Strain along [100] under uniaxial stress as a handle on the mean nearest-neighbour distance of Al2In2PN3 (Pmm2)

The question here is which strain along [100] under uniaxial stress brings the mean nearest-neighbour distance of Al2In2PN3 (Pmm2) to 2.039 Å, with a tolerance of 0.001 Å. The runs were done with LDA in VASP. Keep in mind that runs can be done only at -1.5, 0, +1.5 and +3 %.

We start at −1.5 % and obtain 2.026 Å.

Because stretching a crystal usually moves its atoms apart, a value that is too low calls for +1.5 % next. This run gives 2.039 Å.

That is close enough to the target of 2.039 Å, and the search stops.